**Setting thickness of a film with (11-20) faces for a target band gap in LiCuBrCl (P3m1)**

Which thickness of a film with (11-20) faces gives LiCuBrCl (P3m1) a band gap of 4.02 eV? The tolerance is 0.03 eV. Runs with HSE06 in the unnamed plane-wave code settle this. Before these calculations, all structures were relaxed with PBEsol. Only the settings 3.9, 7.8, 11.6 and 15.5 Å are available for runs.

A first calculation at 7.8 Å yields 4.11 eV.

This is too high. One run does not show which way to go. A second run at 3.9 Å gives 4.13 eV.

The last step went the wrong way. The next run is on the other side, at 15.5 Å. It gives 3.59 eV.

The runs at 7.8 Å and 15.5 Å lie on either side of the target. A run at 11.6 Å, in between, gives 4.01 eV.

This value counts as a match for the target of 4.02 eV. The search ends here.

The runs are summarized below. The rows follow the sequence of calculations.

| thickness (Å) | band gap (eV) |
|---|---|
| 7.8 | 4.11 |
| 3.9 | 4.13 |
| 15.5 | 3.59 |
| 11.6 | 4.01 |